### Shear strain between [110] and [001] required for a target minimum direct gap in BaZrO3 (cubic perovskite)

The aim is to find the shear strain between [110] and [001] at which BaZrO3 (cubic perovskite) has a minimum direct gap of 3.89 eV, to within 0.01 eV. Calculations were performed with r2SCAN+D3(BJ)-ATM using the unnamed code. The search is restricted to the computed settings, namely 0, +1.5, +3 and +4.5 %.

A first calculation at 0 % gives 3.97 eV. The search began at the end of the range of settings. That result exceeded the target, which leaves settings in only one direction. Accordingly, +3 % followed, with a result of 3.80 eV.

From the last two points, a linear estimate puts the target at roughly +1.4 %. The nearest setting is +1.5 %, where the result is 3.89 eV. The result is close enough to 3.89 eV, so no further runs are needed. The search took three runs.